For LiCuS (half-Heusler), which pressure gives a density of 4.488 g/cm³, within 0.030 g/cm³? Each run is a PBEsol+D3(BJ) calculation in SIESTA 5.4.2. The calculations can be done at 0, 4, 8 and 12 GPa and at no other setting.

First run: 0 GPa, giving 4.287 g/cm³. Because pressure raises the density and the current value is too low, the next setting to try is 4 GPa. This yields 4.477 g/cm³. The result is close enough to the target 4.488 g/cm³. No further run is needed.